Dependence of the minimum direct gap of LaAlO3 (R-3c) on the shear strain between [0001] and [11-20] and choice of a working point

The aim of this experiment is to find the shear strain between [0001] and [11-20] at which LaAlO3 (R-3c) has a minimum direct gap of 4.119 eV, with a tolerance of 0.020 eV. The runs use vdW-DF2 in SIESTA 5.4.2. Lattice and atomic positions were taken from an earlier relaxation carried out with r2SCAN. We can perform runs at 0, +1.5, +3 and +4.5 %, but at no other settings.

A first calculation at +3 % returns 3.837 eV.

Since the result is too low and the direction of change is not yet known, a second setting, 0 %, is tested. It gives 4.107 eV.

With this the target of 4.119 eV is met within the tolerance, and the search is complete.